To find where the mean nearest-neighbour distance of LiInO2 (R-3m) comes to 2.2221 Å, within 0.0005 Å, we vary the strain along [0001] under uniaxial stress and calculate each setting with PBE+D3(BJ) in CP2K 2026.2. Only the settings -1.5, -0.75, 0, +0.75 and +1.5 % are available for calculation.

The search opens at 0 % with a result of 2.2245 Å. So far the result is too high, and physics points the way: stretching a crystal usually moves its atoms apart. The search therefore tries −1.5 % and obtains 2.2199 Å.

Drawing a straight line through the two latest points puts the target near −0.78 %. At −0.75 %, the nearest setting we can use, the value is 2.2222 Å. This result lies close enough to the target of 2.2221 Å, and the search ends after three runs.